Search for a target elastic constant C11 among crystals of three elements

To find which of 11 crystals of three elements has an elastic constant C11 of 318.35 GPa within 9.00 GPa, candidates are calculated singly with PET-OMat-S in UPET.

The following values of volume per atom come from earlier calculations on the candidates.

```
candidate  structure  volume per atom (Å³)
BaCuGe3         I4mm                  21.8
Al2Ni3P         R-3m                  12.1
Zn2AlCu3      P4/mmm                  13.0
Ni3SO6            R3                   9.4
InCu2Sb        P-6m2                  19.1
Ti2RuMo      Heusler                  15.2
AlSb2P3        I-4m2                  26.0
Cr2TeSe        P-3m1                  21.4
CoRu3Si8        R-3m                  14.7
Ru4SiGe        P-6m2                  13.8
AlIn3P4        P-43m                  24.9
```

For crystals of three elements, earlier results link the volume per atom to the elastic constant C11: where the volume per atom is larger, the elastic constant C11 is mostly lower. The choice of candidates follows this.

1. The first candidate is Ru4SiGe, with an elastic constant C11 of 185.08 GPa.
2. This is too low, so a crystal with a smaller volume per atom is next: Al2Ni3P, at 12.1 Å³. It gives 233.67 GPa.
3. Since the value is below the target, Ni3SO6 is chosen for its smaller volume per atom of 9.4 Å³. Its result is 312.82 GPa.

This crystal meets the target of 318.35 GPa, so the search stops here.